The task is to find the share of O replaced by S that brings the lattice parameter a of Al2CO (R3m) to 3.3826 Å, within 0.0070 Å. Each run uses MACE-MPA-0 in MACE 0.3.16. Runs are possible at 0, 50, 75 and 100 % only.

The first run, at 50 %, gives 3.3125 Å. The value is too low, and a single run gives no direction, so the next run uses 0 %. It yields 3.2916 Å. The value moved away from the target. A run on the other side, at 75 %, gives 3.3784 Å. The value falls within the tolerance of the target, which ends the search.